The biaxial strain in the (001) plane that gives Al2InN3 (Cc) a chosen minimum direct gap

Runs with HSE06@PBE in GPAW search for the biaxial strain in the (001) plane that brings the minimum direct gap of Al2InN3 (Cc) to 3.413 eV, within 0.010 eV. The crystal structures were relaxed beforehand with PBEsol. At -2.25, -1.5, -0.75 and 0 % a run is possible, and at no other setting.

A first calculation at −2.25 % returns 3.493 eV. Already at an end of the range, the first run gave a value that is too high. That leaves settings on one side only. Next is −0.75 %, which gives 3.318 eV.

A straight line through the last two runs reaches the target near −1.56 %. The nearest available setting is −1.5 %, which gives 3.410 eV. That is within the tolerance of the target, so the search ends.